## A screen of crystals of three elements by degree of spin polarisation near the Fermi level

This page records a search among 10 crystals of three elements for a degree of spin polarisation near the Fermi level of 94.1 % (tolerance 3.0 %). Each candidate was calculated individually with r2SCAN as implemented in VASP. The mean nearest-neighbour distance of each candidate is known from earlier calculations and is listed in the table below.

```
candidate,structure,mean nearest-neighbour distance (Å)
HfTiF6,Fm-3m,2.01
Co4PtGe,P-6m2,2.42
HfCrN2,P-3m1,2.17
Hf3V2N5,Immm,2.20
MnPtBi,P4_2/mmc,2.79
NiBiO3,Imma,2.04
Mn4Al5Ni,P4/mmm,2.59
Fe3SO6,R3,1.75
CuRu2Sn,Heusler,2.67
AlCo2Ru,Heusler,2.52
```

The selection is guided by earlier results for crystals of three elements: in these, a larger mean nearest-neighbour distance mostly goes with a lower degree of spin polarisation near the Fermi level. Starting with Co4PtGe, the result is 66.4 %. As the result falls short of the target, the search moves to a smaller mean nearest-neighbour distance. The next candidate, HfCrN2 (2.17 Å), yields 30.2 %. The result for HfCrN2 does not follow the expected trend and moves away from the target. The mean nearest-neighbour distance is therefore only a partial guide, and further candidates are considered. The next candidate is Fe3SO6, selected for its smaller mean nearest-neighbour distance of 1.75 Å, since the previous value was too low. Its result is 92.0 %. The result falls within the tolerance, so this crystal is the one that was looked for, and the search ends after three runs.